The question is which of 10 films with (111) faces has a net spin moment per atom of 1.656 μB, within 0.080 μB. The net spin moment per atom is calculated with revPBE in SIESTA, one candidate at a time. All calculations start from structures already relaxed with PBEsol. From earlier calculations, the density of states near the Fermi level of each candidate is already known:

| candidate | crystal structure | film | DOS within 0.2 eV of the Fermi level (states/eV per atom) |
|---|---|---|---|
| Fe3Pt(111) | Cu3Au type | 4.2 Å | 1.143 |
| VNi2Si3(111) | – | 12 Å, V at the surface | 0.583 |
| FeNi3(111) | – | 8 Å, Ni at the surface | 0.784 |
| Co(111) | fcc | 8.0 Å | 0.740 |
| Fe3Ni(111) | Cu3Au type | 6.1 Å | 1.073 |
| FePd3(111) | Cu3Au type | 8.8 Å | 0.775 |
| K2MoCl6(111) | Fm-3m | 5.6 Å | 0.660 |
| Fe9Pt5Ru6(111) | – | 11 Å, Ru at the surface | 1.319 |
| Mn6Fe9Pt5(111) | – | 11 Å, Mn at the surface | 1.076 |
| Fe2Co3Ni3(111) | – | 8 Å, Co at the surface | 0.933 |

For films with (111) faces, earlier results suggest that a higher density of states near the Fermi level usually comes with a larger net spin moment per atom, so the choice follows that trend.

First up is FePd3(111), which gives 1.055 μB. Since the result is below the target, I picked Fe3Ni(111), with a higher density of states near the Fermi level of 1.073 states/eV per atom, and got 2.156 μB. From a linear estimate, the target should be near a density of states near the Fermi level of 0.938 states/eV per atom. Among the remaining crystals, Fe2Co3Ni3(111) (0.933 states/eV per atom) is closest and gives 1.585 μB. This crystal matches 1.656 μB within tolerance, which ends the search.